### The density of LuZrAu4 (C2/m) and the share of Au replaced by Pt needed to hit the target

I wanted to find the share of Au replaced by Pt at which LuZrAu4 (C2/m) has a density of 15.463 g/cm³ (tolerance 0.040 g/cm³), so I ran the unnamed code with PBE at several settings. Any run I do has to be at one of 0, 25, 50, 75 and 100 %, as no other settings are possible.

My first run, at 100 %, gave 15.804 g/cm³. The value from my first run was too high, and that run had used the last setting available in that direction. That left one side only, so I tried 75 % and got 15.550 g/cm³. The last step went the right way but not far enough, so I went on to 25 %. It gave 15.096 g/cm³. Since the runs at 25 % and 75 % bracket the target, I went to 50 % in between and got 15.341 g/cm³. I could not find a setting within the tolerance. The target, 15.463 g/cm³, lies between what I got for 50 % and for 75 %, which are next to each other in the list. 75 % is closer, with 15.550 g/cm³, and linear interpolation suggests the target would be reached near 65 %.

I have put all of these runs in a table below, in the order they were done.

```
share replaced (%)  density (g/cm³)
100                          15.804
75                           15.550
25                           15.096
50                           15.341
```